One of 11 films with (001) faces is wanted with an ionisation energy of 4.3 eV, within 0.1 eV. Candidates are calculated one at a time with PBE, using GPAW with local orbitals. The crystal structures used here had previously been brought to equilibrium with PBEsol.

What earlier calculations tell us about the band gap of the candidates is summarised in this table.

| candidate | crystal structure | film | band gap (eV) |
|---|---|---|---|
| Ta3N5(001) | – | 10 Å, Ta at the surface | 1.08 |
| Ta2SbN5(001) | – | 10 Å, Sb at the surface | 0.56 |
| Ta2VN5(001) | – | 10 Å, V at the surface | 0.90 |
| Ge(001) | diamond | 17.1 Å, H-capped | 0.75 |
| CaTiO3(001) | Pnma | 5.3 Å | 3.03 |
| ZnO(001) | rock salt | 8.5 Å | 0.82 |
| TiO2(001) | I4_1/amd | 11.9 Å | 1.30 |
| Ta2NbN5(001) | – | 10 Å, Nb at the surface | 1.10 |
| Si5S2O8(001) | – | 9 Å, S at the surface | 3.17 |
| Si5Se2O8(001) | – | 9 Å, Se at the surface | 2.60 |
| PbSe(001) | rock salt | 15.3 Å | 0.66 |

The choice is guided by a trend seen in earlier results for films with (001) faces: those with a larger band gap mostly have a higher ionisation energy as well.

The calculation begins with Si5S2O8(001) and returns 6.7 eV. Since the value is above the target, the search moves to a crystal with a smaller band gap, namely PbSe(001) (0.66 eV), which gives 4.2 eV. That is within the tolerance, so this crystal is the one the search was looking for, found after two runs.